**Finding the strain along [111] under uniaxial stress at which ScN (rock salt) reaches a target uniaxial stress**

Using VASP with LDA, we search for the strain along [111] under uniaxial stress that gives ScN (rock salt) a uniaxial stress of 8.65 GPa, accepting any result within 0.80 GPa of this value. The setup permits computations at -2, -1, +1 and +2 %, and no further settings are included in the series.

At -2 %, the starting point of the search, the result is -8.24 GPa. As the current result is too low and more stretching needs more tensile stress, the search continues on the side this indicates, with -1 %. That run gives -4.14 GPa. A straight line through the last two runs reaches the target at about +2.1 %. The nearest available setting is +2 %, and there the calculation gives 8.34 GPa. The result therefore agrees with the target of 8.65 GPa within the tolerance, and no further runs are needed.